Here we search 8 crystals that contain gallium for one whose minimum direct gap comes to 5.380 eV within 0.090 eV. Calculations with r2SCAN in GPAW 26.7.0 are run for one candidate at a time. The structures themselves come from an earlier relaxation with PBE, not from the method used for the properties. Here are the candidates with their mean atomic mass, which is known in advance.

```
candidate,mean atomic mass (u)
Al3GaO6 (R3),24.7
YGa2N3 (P-3m1),45.1
Al2Ga4As3P3 (P-4m2),54.2
AlGaInAs3 (P3m1),72.7
Lu2GaInO6 (P-6m2),63.0
GaP (wurtzite),50.3
GaCuSe2 (I-42d),72.8
GaAlAs2 (P-4m2),61.6
```

Our choice was guided by earlier results for crystals that contain gallium, which show that those with a higher mean atomic mass mostly have a smaller minimum direct gap.

Our first choice is AlGaInAs3, with a calculated minimum direct gap of 0.444 eV. That lies below the target, so we move to Al3GaO6, which has a lower mean atomic mass of 24.7 u. The calculation gives 5.370 eV. With this result the crystal meets the requirement, and the search stops.